## Strain along [001] under uniaxial stress and the minimum direct gap of InBN2 (P-4m2)

The task for InBN2 (P-4m2) is to find the strain along [001] under uniaxial stress that brings its minimum direct gap to 0.537 eV, within 0.020 eV, using PBEsol calculations in VASP 6.6.1. Only -1.5, 0, +1.5 and +3 % are available as settings for the runs.

First run at 0 %: 0.771 eV. That is too high, and one run does not show which way to move, so a second run goes at +3 %. It gives 0.537 eV. Close enough to 0.537 eV. Done after two runs.